Among 12 crystals of four elements, the one with a formation energy of −2.0324 eV/atom, within 0.1000 eV/atom, is sought. The formation energy is calculated for one candidate at a time, with revTPSS in VASP 6.6.1.

For each candidate, the mean atomic mass is known in advance. The values are as follows.

| candidate | mean atomic mass (u) |
|---|---|
| Sr2ZnTeO6 (Fm-3m) | 46 |
| Li2TaSbO6 (R-3) | 41 |
| SrCaTeS (R3m) | 72 |
| YSc3In4N8 (P3m1) | 50 |
| Ag6SbAsO8 (P23) | 61 |
| Ge4SnTe4Se (Cm) | 100 |
| ZrTiPb2O6 (P4/mmm) | 65 |
| TaWMoAs3 (P3m1) | 114 |
| Sr2NbBiO6 (I4/m) | 57 |
| Ba2TaAlO6 (P4/mmm) | 58 |
| CdPb4Te4Se (R3m) | 153 |
| KLaTi2O6 (P4/mmm) | 37 |

Among crystals of four elements, a higher mean atomic mass has mostly been found together with a higher formation energy. The choice of candidates is guided by this.

The first candidate is Sr2NbBiO6. Its formation energy comes out as −2.4122 eV/atom. The result is too low. A higher mean atomic mass is therefore sought. SrCaTeS is chosen (72 u), and it gives −1.9854 eV/atom. With this crystal, the search is complete after two runs.